# Minimum direct gap of CdHg2Te3 (C2) as a function of strain along [100] under uniaxial stress

The workflow varies the strain along [100] under uniaxial stress for CdHg2Te3 (C2). It stops when the calculated minimum direct gap is within 0.004 eV of 0.614 eV. All runs use PBE+D4 in CP2K. PBEsol was used for an earlier relaxation of the crystal structures. Only the settings -0.75, 0, +0.75 and +1.5 % are available for runs.

The search starts at 0 %. The result is 0.633 eV. The first value exceeds the target. To find the direction, a second run is made at +0.75 %. Its result is 0.614 eV. The result is close enough to the target. The search finishes after two runs.